In this protocol the bulk modulus of 8 crystals of the CdI2 type is calculated one crystal after the other with LDA in CP2K 2026.2 until one of them reaches 31 GPa within 1 GPa.

The table below gives, for each candidate, the volume per atom obtained in earlier calculations.

| candidate | volume per atom (Å³) |
|---|---|
| Al2Co | 12.825 |
| GeSe2 | 21.610 |
| TiSe2 | 20.097 |
| VSe2 | 18.488 |
| ZrS2 | 20.912 |
| VBr2 | 23.470 |
| SnSe2 | 24.689 |
| SnS2 | 21.414 |

Among crystals of the CdI2 type, a larger volume per atom has in earlier results mostly gone together with a lower bulk modulus. The search uses this to decide which candidate to try.

We begin with VSe2, and the calculation gives 50 GPa.

Since the result lies above the target, we turn to a crystal with a larger volume per atom, namely ZrS2 at 20.912 Å³. It gives 46 GPa.

Because the last result is too high, we move to VBr2, whose volume per atom of 23.470 Å³ is larger. The calculation yields 30 GPa.

With this value inside the tolerance, the crystal sought has been found, and the search ends after three runs.